Here we search among crystals. There are 16 crystals that contain vanadium to choose from. We want a transverse speed of sound of 2.410 km/s (within 0.070 km/s). Each calculation uses SevenNet 0.13.0 with SevenNet-l3i5 and covers one candidate.

The table below lists the mean nearest-neighbour distance for each candidate. These values come from earlier calculations.

| candidate | mean nearest-neighbour distance (Å) |
|---|---|
| Ta3VC4 (Cmmm) | 2.19 |
| Hf3VN4 (Pm-3m) | 2.24 |
| TaV3B4 (P-1) | 2.03 |
| V2FeRu (P4/mmm) | 2.54 |
| Ta3Nb4VN8 (Cm) | 2.19 |
| TiV3N4 (Pm-3m) | 2.08 |
| TiV2MoN4 (P-3m1) | 2.11 |
| V3Al3N8 (Pm) | 1.82 |
| VGaSi2O8 (I-4m2) | 1.69 |
| VMo2C3 (P-6m2) | 2.16 |
| HfVCN (R3m) | 2.15 |
| TiV3Co2Pd2Si4 (Pm) | 2.37 |
| TaVN2 (Imm2) | 2.14 |
| Ta2VN3 (R32) | 2.19 |
| VMnN2 (R-3m) | 2.05 |
| V3Mo (P4/mmm) | 2.64 |

For crystals that contain vanadium, past results show a trend. When the mean nearest-neighbour distance is larger, the transverse speed of sound is mostly lower. We let this guide the search.

1. We begin with VMo2C3. Its calculated transverse speed of sound is 4.563 km/s.
2. Since the value exceeds the target, the next candidate should have a larger mean nearest-neighbour distance. This is V3Mo, at 2.64 Å, which yields 2.437 km/s.

That is our crystal. In total we made two runs.